Goal: find the biaxial strain in the (0001) plane at which the volume per atom of Zn8Se3S5 (P3m1) reaches 21.00 Å³, within 0.06 Å³. Calculations with r2SCAN in VASP 6.6.1 answer this. Calculations are available at -2, -1, 0, +1 and +2 % and at no other settings.

First run at -1 % gives 20.43 Å³.
Stretching a crystal usually gives it more volume. With the current value too low, that points to +1 %, which gives 21.00 Å³.
The search ends with this run, as the result lies within the tolerance.